Finding the biaxial strain in the (110) plane that gives Cu3AsSe4 (I-42m) a desired volume per atom

Suppose we need the volume per atom of Cu3AsSe4 (I-42m) to be 22.25 Å³, within 0.02 Å³. Calculations with MACE-MPA-0 in MACE tell us which biaxial strain in the (110) plane achieves this. Calculations are available only at the following settings: 0, +0.5, +1 and +1.5 %.

The first run, at +1 %, gives 22.46 Å³.

The value so far is too high. Since stretching a crystal usually gives it more volume, the next setting to try is 0 %, which gives 22.24 Å³.

Since this agrees with 22.25 Å³ within the tolerance, the search is complete after two runs.

Interpolated between the runs, the setting for exactly 22.25 Å³ is about +0.045 %.